# Effective electron mass among crystals that contain tin

Among 13 crystals that contain tin, which has an effective electron mass of 0.118 mₑ, within 0.020 mₑ? We calculate the effective electron mass for one candidate after another with LAK in VASP. Before the calculations, each structure was relaxed using PBE. From earlier calculations, the candidates have the following minimum direct gap:

\begin{tabular}{lr}
\hline
candidate & minimum direct gap (eV) \\
\hline
ScGaSnO5 (P2/m) & 2.90 \\
TiSnPb2O6 (R3m) & 3.23 \\
Sr2HfSnO6 (C2/m) & 4.97 \\
Sn3N4 (P31c) & 0.79 \\
GeSnO4 (P2\_1/c) & 1.75 \\
Mg2GeSnO6 (R3) & 4.04 \\
CaSn2PbO6 (Amm2) & 3.16 \\
SnSiO4 (C2) & 3.07 \\
SnSiO4 (Pmma) & 2.88 \\
Mg4SiSnO8 (F-43m) & 3.98 \\
Sn3PbO8 (Cmmm) & 0.72 \\
LiAlSn2O6 (Pmm2) & 1.26 \\
SnO2 (rutile) & 1.68 \\
\hline
\end{tabular}

For crystals that contain tin, earlier results indicate that the effective electron mass is mostly larger where the minimum direct gap is larger. The choice of candidates follows this trend.

We begin with GeSnO4 and obtain 0.221 mₑ. The value exceeds the target, so the choice moves to a smaller minimum direct gap. Sn3N4 (0.79 eV) gives 0.130 mₑ. This is the required crystal. The search took two runs.